# Search among films that contain indium for a specified electron affinity

Using VASP 6.6.1 with r2SCAN+rVV10, the electron affinity is calculated for candidates from 9 films that contain indium, one at a time, until one reaches 3.8 eV within 0.1 eV. Note on method: the structures were relaxed with r2SCAN ahead of, and independently of, the calculations reported here. The candidates and their band gap, as obtained in earlier calculations, are tabulated below.

| candidate | crystal structure | film | band gap (eV) |
|---|---|---|---|
| In2AsP(11-20) | P3m1 | 8.4 Å | 1.6 |
| InAs(10-10) | wurtzite | 11.2 Å | 0.9 |
| In3As2P(100) | I-4m2 | 8.5 Å | 1.2 |
| InTlTe2(101) | I4/mcm | 10.9 Å | 1.1 |
| Ga2InSb3(100) | I-4m2 | 8.8 Å | 0.7 |
| GaIn2Sb3(010) | Imm2 | 13.5 Å | 0.5 |
| AlInAsP(100) | Pmn2_1 | 6.1 Å | 1.0 |
| Al2InSbAs2(100) | Imm2 | 10.5 Å | 0.9 |
| KInS2(11-20) | R-3m | 7.9 Å | 2.9 |

Previous results show a tendency, within films that contain indium, for a larger band gap to go with a smaller electron affinity. This informs the order in which candidates are examined.

A first calculation, for Al2InSbAs2(100), returns 4.3 eV.

With the value above the target, a candidate with a larger band gap is needed, and In2AsP(11-20) (1.6 eV) gives 3.9 eV.

The result is within tolerance of the target, which identifies this as the crystal sought.